Searching among crystals of three elements for a prescribed minimum direct gap

The minimum direct gap is to be calculated, candidate by candidate, for 11 crystals of three elements until one matches 3.6 eV within 0.1 eV. All runs use RPBE+D3 in VASP 6.6.1.

Below, each candidate is given with its mean nearest-neighbour distance from prior calculations.

| candidate | mean nearest-neighbour distance (Å) |
|---|---|
| InAlN2 (Pmn2_1) | 1.9572 |
| InAlSb2 (Pmn2_1) | 2.7199 |
| InAlSb2 (R3m) | 2.7254 |
| Cd3HgTe4 (P-43m) | 2.8545 |
| Al2PCl (Pmn2_1) | 2.2620 |
| GaBP2 (P-4m2) | 2.1162 |
| Si3GeO8 (Immm) | 1.7897 |
| KBH4 (F-43m) | 1.5051 |
| InAlSb2 (P-4m2) | 2.7366 |
| Al2TeSe (R3m) | 2.5621 |
| GaAlP2 (R3m) | 2.3709 |

Among crystals of three elements, previous calculations indicate that those with a larger mean nearest-neighbour distance tend to have a smaller minimum direct gap. The search uses this trend.

1. We start with GaAlP2, which gives 1.9 eV.
2. Too low: the next candidate needs a smaller mean nearest-neighbour distance. InAlN2, at 1.9572 Å, yields 1.0 eV.
3. Contrary to the expected trend, InAlN2 moves the result away from the target. The mean nearest-neighbour distance is clearly not the whole story. To raise the result, the search moves to a smaller mean nearest-neighbour distance with KBH4 (1.5051 Å), which gives 6.6 eV.
4. Drawing a straight line through the last two results suggests a mean nearest-neighbour distance near 1.7473 Å. The nearest remaining candidate is Si3GeO8 (1.7897 Å), giving 3.5 eV.

After four runs, this crystal is identified as the one sought.